Goal: an estimated Vickers hardness of 6.61 GPa (tolerance 0.08 GPa) among 10 crystals that contain arsenic. Method: PET-MAD-S 1.6 in UPET, one candidate per run.

The table below gives the bulk modulus of each candidate, taken from earlier calculations.

| candidate | structure | bulk modulus (GPa) |
|---|---|---|
| GaIn3Sb2As2 | Cm | 50 |
| Al2In2SbAs3 | Pmm2 | 58 |
| Al2Ga3Sb2As3 | Imm2 | 59 |
| Ga2In2SbAsP2 | Cm | 60 |
| AlIn5SbAs3P2 | P1 | 58 |
| Al2AsP | P-4m2 | 73 |
| Al2In3Sb3As2 | R3m | 50 |
| Ga4SbAs3 | P-43m | 59 |
| Ga3In3Sb5As | Cm | 46 |
| In5Sb4As | R3m | 46 |

For crystals that contain arsenic, earlier results show that a higher bulk modulus mostly goes with a higher estimated Vickers hardness, and I choose the next candidate on that basis.

I started with Ga2In2SbAsP2 and obtained 4.93 GPa. To bring the value up, I picked Al2AsP, with a higher bulk modulus (73 GPa), and got 6.59 GPa. This crystal is the one I was looking for.